Target band gap for GaAl3N4 (P-43m): search over the pressure

Sought is the pressure at which GaAl3N4 (P-43m) has a band gap of 4.682 eV (within 0.004 eV). Calculations with HSE06 in VASP 6.6.1 are used for this. The crystal structures had been relaxed with PBEsol before these calculations. The runs are restricted to 0, 4, 8, 12 and 16 GPa.

The search is started at 0 GPa, where 4.639 eV results. Too low a value was returned by the first run, made at an extreme setting. This left settings on a single side, of which 4 GPa was taken next. It gave 4.662 eV. Linear estimation from the last two runs points to about 7.5 GPa, so 8 GPa is used as the nearest setting. This yields 4.683 eV. With this, the target of 4.682 eV is met within the tolerance, and the search is ended.

A complete list of the runs described above is given in the following table, in order of execution.

| pressure (GPa) | band gap (eV) |
|---|---|
| 0 | 4.639 |
| 4 | 4.662 |
| 8 | 4.683 |